Finding the biaxial strain in the (0001) plane that gives W3MoSe5S3 (P3m1) a chosen mean nearest-neighbour distance

For W3MoSe5S3 (P3m1) we are looking for the biaxial strain in the (0001) plane that gives a mean nearest-neighbour distance of 2.4538 Å, with a tolerance of 0.0010 Å. The calculations use PBE+D3(BJ) in VASP. The list of possible settings is short: -3.6, -2.4, -1.2 and 0 %. Nothing outside that list can be run.

The first run is at 0 %, and it gives 2.4711 Å. Here the physics tells us where to go: stretching a crystal usually moves its atoms apart. Our value is too high, so we step to −1.2 % and get 2.4638 Å. The linear estimate from the last two runs is about −2.8 %. We take −2.4 %, the nearest setting we have, which gives 2.4570 Å. The direction was right, the step was too small. So we continue to −3.6 % and get 2.4508 Å. No setting hits the target here. The neighbours −3.6 % and −2.4 % bracket 2.4538 Å, yet both miss by more than the tolerance. The nearest result comes from −3.6 %, at 2.4508 Å, and a straight line between the two puts the crossing near −3.0 %.